Calculations with LDA in CP2K determine the band gap of 13 crystals of space group I4mm, one at a time, until one comes to 1.534 eV, within 0.060 eV. All calculations use crystal structures relaxed previously with PBEsol.

The candidates and their known mean atomic masses are:

```
candidate  mean atomic mass (u)
KNaMnF4                    27.6
Sc3AlInN5                  34.7
AlNiCu                     49.7
FeCoNi                     57.8
TiAlCu                     46.1
Mg2ZrTiO6                  28.4
AlCoCu                     49.8
YVAl6                      37.7
ZrTiGe2O6                  38.0
Sc3GaInN5                  38.9
YSc2In3N6                  50.6
MoSiGe                     65.6
YScInN3                    48.5
```

Earlier data on crystals of space group I4mm show that the band gap is mostly smaller where the mean atomic mass is higher. This holds for crystals of space group I4mm and directs the search.

1. First, FeCoNi is calculated: 0.000 eV.
2. With the value too low, the next candidate is ZrTiGe2O6, with a lower mean atomic mass (38.0 u). It yields 1.462 eV.
3. A linear estimate from the last two results gives a mean atomic mass of about 37.0 u. Of the remaining candidates, YVAl6 (37.7 u) is closest. It yields 0.000 eV.
4. YVAl6 goes against the rule of thumb and moves away from the target. Other factors than the mean atomic mass play a part, and the search goes on. With the value too low, the next candidate is KNaMnF4, with a lower mean atomic mass (27.6 u). It yields 1.518 eV.

The crystal matches the target of 1.534 eV. The search ends after four runs.